The aim is to find which of 12 crystals of space group Pmmm has a shear modulus of 99 GPa, within 7 GPa. The shear modulus is calculated for one candidate at a time with MACE-MPA-0 in MACE. The table below lists the mean nearest-neighbour distance of each candidate, taken from earlier calculations.

| candidate | mean nearest-neighbour distance (Å) |
|---|---|
| TiCoCuPt | 2.6020 |
| MgZnCu2O4 | 2.1217 |
| Ge2Pb2Te3Se | 3.0812 |
| Hf3VN4 | 2.2078 |
| Lu2CoRuC2 | 2.0328 |
| ZrTaSi2 | 2.6560 |
| HfGeO4 | 1.9784 |
| Ga2Ni3Ag3 | 2.6311 |
| Cd4Se3S | 2.8131 |
| TaMoB4 | 1.9865 |
| ScNbB4 | 2.0245 |
| HfTi2VO8 | 1.9761 |

For crystals of space group Pmmm, earlier results indicate that the shear modulus is mostly lower when the mean nearest-neighbour distance is larger. This rule guided the next choice.

For the first candidate, ScNbB4, the result is 201 GPa. Too high a value calls for a larger mean nearest-neighbour distance. The next candidate, ZrTaSi2 with 2.6560 Å, gives 55 GPa. The value is below the target, and Hf3VN4, with a smaller mean nearest-neighbour distance of 2.2078 Å, is tried next. It gives 121 GPa. The value exceeds the target. Next is TiCoCuPt, whose mean nearest-neighbour distance is larger, at 2.6020 Å. The result is 93 GPa. This crystal is therefore the one that was looked for.